## Search among crystals of space group Pnma for a target formation energy

To find which of 15 crystals of space group Pnma reaches a formation energy of -1.21 eV/atom within 0.10 eV/atom, the formation energy is calculated for one candidate after another with SevenNet-0 in SevenNet 0.13.0.

Previously calculated mean nearest-neighbour distance for each candidate:

\begin{tabular}{lr}
\hline
candidate & mean nearest-neighbour distance (Å) \\
\hline
CaF2 & 2.3383 \\
MgGeO3 & 1.9486 \\
IrSi & 2.4040 \\
NaLiO & 2.1564 \\
AlHO2 & 1.3818 \\
TlPbBr3 & 3.1501 \\
GaHO2 & 1.4062 \\
RhGe & 2.4981 \\
LaScO3 & 2.1741 \\
YCu & 2.7765 \\
YPt & 2.9051 \\
MgTiO3 & 1.9873 \\
Sr3SiO & 2.7012 \\
TaCuS3 & 2.2998 \\
Cs2PO3F & 2.0115 \\
\hline
\end{tabular}

In earlier results for crystals of space group Pnma, the formation energy is mostly higher when the mean nearest-neighbour distance is larger. This is used to choose the next candidate. Starting with LaScO3 gives a formation energy of -3.58 eV/atom. To bring the value up, TlPbBr3 is taken next, with a larger mean nearest-neighbour distance of 3.1501 Å. It gives -1.04 eV/atom. The straight line through the last two results reaches the target at a mean nearest-neighbour distance of about 3.0848 Å, and YPt (2.9051 Å) is closest among those left. It gives -1.27 eV/atom. It matches the target of -1.21 eV/atom. Search complete after three runs.